We have 17 crystals that contain sodium. We want one with a density of 3.839 g/cm³, give or take 0.100 g/cm³. Each candidate is calculated in turn, using PET-MAD-S 1.6+D3(BJ) in UPET 0.3.1. We already know the mean atomic mass for every candidate. Here it is:

```
candidate	mean atomic mass (u)
NaH4C3N3O4 (P-1)	11.3
Na2SrSnO4 (P-6m2)	39.5
NaH (rock salt)	12.0
Na3PS4 (I-43m)	28.5
NaLaZr2O6 (I-42m)	44.0
NaAsF4 (R-3m)	29.0
Na2CaOF2 (P4/mmm)	23.3
NaLiCl2 (P4/mmm)	25.2
Na2ZrMoO6 (R3)	32.9
CsNa2CuTe2 (P4mm)	82.9
NaGaTe2 (I-42d)	87.0
Na6BiSb (P-6m2)	58.6
Na2MoSnO6 (R-3)	35.7
Na2CdCl2F2 (P4/mmm)	38.2
NaLiSb2F12 (R-3m)	31.3
NaTaO3 (R-3)	50.4
NaLiZrMoO6 (R3)	31.3
```

Among crystals that contain sodium, a higher mean atomic mass mostly goes with a higher density. This guides our choice.

We begin with NaLiZrMoO6. Its calculated density is 4.513 g/cm³. Above the target, so the next candidate should have a lower mean atomic mass. Na2CaOF2, at 23.3 u, gives 2.401 g/cm³. Fit a straight line to the last two points. The target falls at a mean atomic mass of roughly 28.7 u. We pick Na3PS4 (28.5 u), the nearest one left. We get 2.324 g/cm³. Against expectation, Na3PS4 moved us away from the target. The mean atomic mass does not settle everything. We continue the search. Since the value is too low, a crystal with a higher mean atomic mass is chosen next. This is NaAsF4, with 29.0 u, and it gives 3.867 g/cm³. This crystal meets the target, 3.839 g/cm³, and we stop after four runs.